At what biaxial strain in the (010) plane does the band gap of In4AsP3 (Cm) reach 0.380 eV, to within 0.005 eV? We answer this with calculations using PBE+D3(BJ) in PySCF. Structural relaxation was done beforehand, with PBEsol. The set of available settings is limited to -1, -0.5, 0, +0.5 and +1 %.

At 0 %, the first calculation gives 0.341 eV. This is too low. With only one run it is not clear which way to go, so a second run is made at +1 %. It gives 0.197 eV. A linear estimate from the last two runs puts the target at about -0.27 %. The nearest setting we can use is -0.5 %, giving 0.381 eV. The target of 0.380 eV is met within the tolerance, and the search ends here.